## Looking among niobium-doped crystals for a given change in volume per atom

Target: a change in volume per atom of -1.856 % (tolerance 0.100 %) among 11 niobium-doped crystals. I run PBEsol in the unnamed code on one candidate after another.

Earlier calculations give the following distance to the site's neighbours for the candidates:

| candidate | crystal structure | defect | mean distance to neighbours (Å) |
|---|---|---|---|
| Y2O3 | C2/m | Nb-doped, cell of 30 atoms | 2.2797 |
| TaAgS3 | Cmcm | Nb-doped, cell of 30 atoms | 2.5473 |
| ZrVN2 | P-3m1 | Nb-doped, −4.5% biaxial strain in the (0001) plane, cell of 36 atoms | 2.2495 |
| Ba2ZrTiO6 | Fm-3m | Nb-doped, cell of 40 atoms | 1.9910 |
| Ir | fcc | Nb-doped, cell of 36 atoms | 2.7158 |
| ZrTi2Ga4 | I4/mmm | Nb-doped, cell of 28 atoms | 2.7319 |
| Ti2SnC | P6_3/mmc | Nb-doped, +1.6% biaxial strain in the (0001) plane, cell of 32 atoms | 2.1745 |
| ZrHfSn | P-62m | Nb-doped, cell of 27 atoms | 2.7929 |
| PbTe | rock salt | Nb-doped, cell of 32 atoms | 2.9214 |
| W3MoO12 | P4 | Nb-doped, cell of 32 atoms | 1.9198 |
| Hf4TiC5 | R-3m | Nb-doped, cell of 30 atoms | 2.2487 |

I go by a trend from earlier results for niobium-doped crystals: the ones with a larger distance to the site's neighbours mostly have a smaller change in volume per atom.

Run 1 is Nb-doped Ir, giving 0.500 %. Too high. I switch to a larger distance to the site's neighbours, choosing Nb-doped PbTe at 2.9214 Å: -1.922 %. This is the crystal sought. Search finished after two runs.